**Adjusting the transverse speed of sound of CdSe (wurtzite) by share of Se replaced by Te**

The question addressed here is which share of Se replaced by Te gives CdSe (wurtzite) a transverse speed of sound of 1.56 km/s, with a tolerance of 0.01 km/s. The answer is obtained from PBEsol calculations in VASP. The set of admissible settings is restricted to 0, 25, 50, 75 and 100 %.

The search begins at 0 %, where the result is 1.63 km/s. With the first run placed at the limit of the range and its value above the target, the choice of direction is fixed. The workflow proceeds to 25 %, for which the result is 1.58 km/s. Moving in the same direction as before, the next run is made at 75 %. It gives 1.54 km/s. A straight line through the last two runs reaches the target at about 50 %. The nearest available setting is 50 %, which gives 1.56 km/s. The result matches the target within the tolerance, and the workflow stops after four runs.